Among 13 crystals that contain zinc, which one comes to a band gap of 1.10 eV, within 0.20 eV? To find out, LAK calculations are run in VASP, one crystal at a time. The crystal structures were relaxed beforehand with PBE, a different method from the one used for these values.

Below, the candidates are listed with their known mean atomic masses.

| candidate | mean atomic mass (u) |
|---|---|
| ZrTiZn2O6 (R-3) | 36.58 |
| Mg2Zn5CdTe8 (R3m) | 94.30 |
| Zn2P2O7 (C2/m) | 27.70 |
| Mg6ZnO7 (R-3m) | 23.09 |
| Mg2Zn5CdS8 (R3m) | 46.52 |
| Zn3P2 (P4_2/nmc) | 51.62 |
| Zn2SnPb (Pm) | 114.17 |
| ZnPbTeSe (R3m) | 119.79 |
| ZnCd3Hg2Se5S (P3m1) | 102.56 |
| Zn3AlPt3Pb (Amm2) | 126.95 |
| Zn3Cd5S8 (Cm) | 63.42 |
| ZnTe (zinc blende) | 96.49 |
| MgZnSi2O6 (R3) | 24.18 |

Earlier results for crystals that contain zinc show that those with a higher mean atomic mass mostly have a smaller band gap. This guides the choice of the next candidate.

First calculated: Mg2Zn5CdS8, giving 2.64 eV. Too high, so a higher mean atomic mass is wanted next. Mg2Zn5CdTe8, with 94.30 u, gives 1.64 eV. Through the last two results a straight line suggests a mean atomic mass near 120.10 u. ZnPbTeSe, at 119.79 u, is the nearest of the remaining candidates and gives 0.94 eV. The result is within the tolerance. This is the crystal we were searching for.